### Finding the pressure that gives HfTiN2 (P4/mmm) a chosen mean nearest-neighbour distance

We ask at which pressure the mean nearest-neighbour distance of HfTiN2 (P4/mmm) reaches 2.1894 Å, within 0.0007 Å, and answer with SCAN calculations in VASP. We restrict the search to 0, 2, 4 and 6 GPa, since these are the only settings at which a run is possible.

We start with 6 GPa and obtain 2.1751 Å. The last value is too low, and pressure usually brings the atoms closer together. So we step to 4 GPa, where the calculation returns 2.1798 Å. A straight line through the last two runs reaches the target at about −0.1 GPa. The nearest available setting is 0 GPa, which gives 2.1891 Å. The result matches 2.1894 Å within the tolerance, which ends the search.

We now collect the runs above in one table, keeping the order in which they ran.

```
pressure (GPa)  mean nearest-neighbour distance (Å)
6                                            2.1751
4                                            2.1798
0                                            2.1891
```